Finding the shear strain ε_xy that gives CuI (zinc blende) a chosen energy above the undeformed crystal

The question is at which shear strain ε_xy the energy above the undeformed crystal of CuI (zinc blende) reaches 2.3 meV/atom, within 0.2 meV/atom. Calculations with r2SCAN in the unnamed plane-wave code answer it. Only the settings +0.29, +0.57, +0.86, +1.14, +1.43, +1.71 and +2 % are available for runs.

The search starts at +0.29 %. The value there is 0.1 meV/atom. It is known that the energy rises as the crystal is deformed further. The value reached so far is too low. The next run therefore uses +1.14 %. Its result is 1.0 meV/atom.

The trend is right but incomplete. The run at +1.43 %, further along, gives 1.6 meV/atom. The direction was right, the step too short. A run at +1.71 % goes further. The result is 2.3 meV/atom. The result matches the target of 2.3 meV/atom within the tolerance. The search stops after four runs.

Every run is listed in the table that follows. The rows keep the order in which the runs were made.

```
strain (%)  energy above the undeformed crystal (meV/atom)
0.29                                                   0.1
1.14                                                   1.0
1.43                                                   1.6
1.71                                                   2.3
```